Using PBEsol in VASP, we calculate the formation energy of 11 crystals that contain titanium one by one until we find a value within 0.09 eV/atom of −1.88 eV/atom. The table below lists the mean nearest-neighbour distance of each candidate, taken from earlier calculations.

| candidate | structure | mean nearest-neighbour distance (Å) |
|---|---|---|
| TiO | C2/m | 2.021 |
| TiMoSi2Ge2 | F222 | 2.539 |
| Ti4AlSi3 | I4/mmm | 2.722 |
| TiTa | P-3m1 | 2.850 |
| Ti2GeSnO8 | R3m | 1.775 |
| Na2TiWO6 | R3 | 1.970 |
| Ti3Mo2 | R-3m | 2.627 |
| HfTi3N4 | R-3m | 2.133 |
| Ti4Si3Ge | P2/m | 2.600 |
| Ti5C2N3 | C2/m | 2.106 |
| Ti5NbC2N2 | C2 | 2.085 |

In earlier results for crystals that contain titanium, candidates with a larger mean nearest-neighbour distance mostly showed a higher formation energy. That trend guides the selection here.

Starting with Ti4AlSi3, we obtain −0.58 eV/atom.

That is above the target, so the next candidate should have a smaller mean nearest-neighbour distance: HfTi3N4, whose mean nearest-neighbour distance is 2.133 Å. It gives −1.94 eV/atom.

This crystal meets the target of −1.88 eV/atom within the tolerance, so it is the one we were looking for, found after two runs.